Our target is a volume per atom of 28.720 Å³ for Sb (Pm-3m), within 0.100 Å³, and the setting to vary is the pressure. Each run is a PBE+D3(BJ) calculation in Quantum ESPRESSO 7.5. Any answer has to come from a short list, since runs are available at 0, 2, 4, 6 and 8 GPa and nowhere in between.

At 6 GPa, the starting point, the result is 26.438 Å³.

So far the value is too low. Since pressure lowers the volume per atom, the next setting to try is 4 GPa, which gives 27.068 Å³.

Drawing a straight line through the two most recent results puts the target near -1.2 GPa. We run at 0 GPa, the closest setting on offer, and get 28.653 Å³.

That is within the tolerance, so the search stops here.